Among 15 crystals of space group Fm-3m, one with a formation energy of -2.6507 eV/atom is wanted, to within 0.1000 eV/atom. The formation energy is obtained for each candidate in turn with PBEsol, using SIESTA.

The mean atomic mass of each candidate is already known and is listed below.

```
candidate	mean atomic mass (u)
In2Co6CN	60.9
Ba2ZrRuO6	56.3
LaAl2BiO6	49.8
Ca2ZrRuO6	36.8
GaPb3	172.8
Ca6SiCO2	31.3
SnF3	43.9
Ba6GeO8	68.3
Rb2PtCl6	64.3
K6MnCl8	38.2
Sr6BiSbN2	88.4
CaLaNi2S6	48.9
KIn3	95.9
Cs2SiF6	45.3
MgAg6Cl8	63.7
```

Earlier results for crystals of space group Fm-3m show that those with a higher mean atomic mass mostly have a higher formation energy. This trend, which holds for crystals of space group Fm-3m, guides the choice of candidates.

The first candidate is CaLaNi2S6, with a formation energy of -1.0125 eV/atom. Too high, so the search moves to a lower mean atomic mass. Ca2ZrRuO6, at 36.8 u, yields -2.6339 eV/atom. The search ends with Ca2ZrRuO6, whose value of -2.6339 eV/atom meets the target of -2.6507 eV/atom.